This section records a search among 11 crystals of three elements for one with a band gap of 2.91 eV, within 0.10 eV. Each candidate was calculated in turn with G0W0@PBE in ABINIT 10.8.3. All calculations start from structures that I relaxed earlier with PBE.

For all candidates, the mean atomic mass was known beforehand. It is listed here.

```
candidate     structure  mean atomic mass (u)
TaAlO4             Cmmm                  45.3
Rb2LiAu3          P-3m1                 128.1
RbAu3O2           P-3m1                 118.1
LaInS3             P3m1                  70.0
InAlN2             P3m1                  42.5
ZrHfO4           P4/mmm                  55.6
MgCd2O3           P-3m1                  49.5
SrTiO3             Amm2                  36.7
LaYS3              P3m1                  64.8
ScTaO4             Cmmm                  48.3
ScNiSb     half-Heusler                  75.1
```

I relied on a trend seen in earlier results for crystals of three elements: where the mean atomic mass is higher, the band gap mostly falls.

My first calculation was for ZrHfO4. The result is 4.76 eV.

The result lies above the target, so the next candidate was RbAu3O2, with a higher mean atomic mass of 118.1 u. Its result is 2.90 eV.

This is the crystal sought, with a value that matches 2.91 eV within the tolerance.